### Selecting films that contain zinc by electron affinity

The task is to identify which of 10 films that contain zinc has an electron affinity within 0.05 eV of 3.96 eV, calculating the electron affinity with PBE+D3 in VASP 6.6.1 for one candidate at a time. Lattice parameters and atomic positions were fixed at the values from a PBEsol relaxation.

The table below lists the band gap of every candidate, taken from earlier calculations.

| candidate | crystal structure | film | band gap (eV) |
|---|---|---|---|
| HgZnTe2(11-20) | R3m | 8.9 Å | 1.13 |
| Zn2CdHgS4(010) | Cm | 5.9 Å | 2.05 |
| Zn2CdTe2Se(11-20) | P3m1 | 8.5 Å | 1.65 |
| MgZnHgTe3(11-20) | P3m1 | 11.2 Å | 1.29 |
| MgZnO2(11-20) | P3m1 | 9.8 Å | 2.11 |
| ZnS(10-10) | wurtzite | 16.4 Å | 2.32 |
| Zn3CdO4(11-20) | P3m1 | 8.2 Å | 1.00 |
| Zn2NCl(010) | Pna2_1 | 10.9 Å | 2.18 |
| ZnGeN2(11-20) | R3m | 9.5 Å | 0.30 |
| ZnSnTeC(11-20) | R3m | 7.6 Å | 0.47 |

Among films that contain zinc, a larger band gap has mostly gone with a smaller electron affinity in earlier results, and the search uses this as a guide.

The first candidate is MgZnO2(11-20), with an electron affinity of 3.58 eV. Since the value is below the target, the next candidate has a smaller band gap: Zn2CdTe2Se(11-20) at 1.65 eV, giving 3.69 eV. Joining the last two results by a straight line gives a band gap of roughly 0.52 eV. Among those left, ZnSnTeC(11-20) is nearest at 0.47 eV. It yields 4.31 eV. From a straight line through the last two points, the target lies at a band gap of about 1.14 eV, so HgZnTe2(11-20), the nearest remaining candidate at 1.13 eV, is next and gives 3.91 eV. This value matches the target of 3.96 eV within the tolerance, so the search ends with this crystal.